# Share of Rb replaced by Cs as a handle on the lattice parameter a of RbI (rock salt)

We look for the share of Rb replaced by Cs at which RbI (rock salt) has a lattice parameter a of 7.65 Å, within 0.02 Å, using PBEsol in VASP. We can run the calculations at 0, 25, 50, 75 and 100 %, and at no other settings.

At 25 %, the first result is 7.40 Å. This is too low, and one run does not tell us which way to go. A second run at 0 % gives 7.30 Å. Since the last step went the wrong way, we try 50 % on the opposite side. It gives 7.50 Å. We are closer, but not there yet. Going further, to 100 %, gives 7.65 Å. This is within the tolerance, so the search ends here.